Finding the biaxial strain in the (001) plane that gives GaP (zinc blende) a chosen band gap

The question here is at which biaxial strain in the (001) plane the band gap of GaP (zinc blende) reaches 1.33 eV, within 0.02 eV. We answer it with calculations using PBE in VASP. Calculations are available only at the following settings: 0, +0.8, +1.6 and +2.4 %.

Starting at 0 %, we obtain 1.58 eV. With the first run at the edge of the range and its value too high, there is just one direction left. We continue with +0.8 % and obtain 1.46 eV.

A linear estimate from the last two runs puts the target near +1.67 %. We use the closest available setting, +1.6 %, and get 1.33 eV. This meets the target within the tolerance. In total the search took three runs.